Using PBE+D3(BJ) in Quantum ESPRESSO, I look for the biaxial strain in the (001) plane at which LiInO2 (P4/nmm) reaches a strain normal to the plane of −0.796 %, within 0.100 %. Available settings: -1.5, -0.75, +0.75 and +1.5 %. Calculations at other settings are not possible.

I start at +0.75 % and obtain −0.491 %.

The value so far is too high. Since a crystal that is stretched in a plane usually gets thinner across it, I moved to +1.5 %, which gives −0.974 %. I stop here without a hit. The target, −0.796 %, falls between the results for the adjacent settings +0.75 % and +1.5 %, and neither result is close enough. I record +1.5 % as the closest, with −0.974 %, and a linear estimate of about +1.22 % for the point where −0.796 % would be reached.